At what strain along [100] under uniaxial stress does the minimum optical phonon frequency of ZrTiCN (P4/mmm) reach 241.56 cm⁻¹ within 1.00 cm⁻¹? Runs with PBEsol in VASP 6.6.1 settle this. Calculations are available only at -1.5, 0, +1.5 and +3 %, so the answer must be chosen from these settings.

In the first run, at 0 %, the value obtained is 236.74 cm⁻¹. The value is too low so far, and the direction of change is not yet known, so +3 % is tried next. The result is 219.65 cm⁻¹. A straight line through the last two runs reaches the target near −0.8 %. The nearest available setting, −1.5 %, gives 241.40 cm⁻¹. The target of 241.56 cm⁻¹ is thereby reached within the tolerance, after three runs in total.